We determine the share of Ti replaced by Hf at which the density of Ti3VO8 (Cm) reaches 4.8 g/cm³, within 0.2 g/cm³, using SevenNet-0 calculations in SevenNet. Calculations are available only at 0, 33.3, 66.7 and 100 %.

The first run, at 66.7 %, gives 6.0 g/cm³. Since the result exceeds the target and the direction of change is not yet known, a second run follows at 100 %, yielding 7.0 g/cm³. Drawing a straight line through the last two results gives about 27 % for the target. At 33.3 %, the nearest setting available, the result is 4.9 g/cm³. The target of 4.8 g/cm³ is thus met within the tolerance, and the search stops here.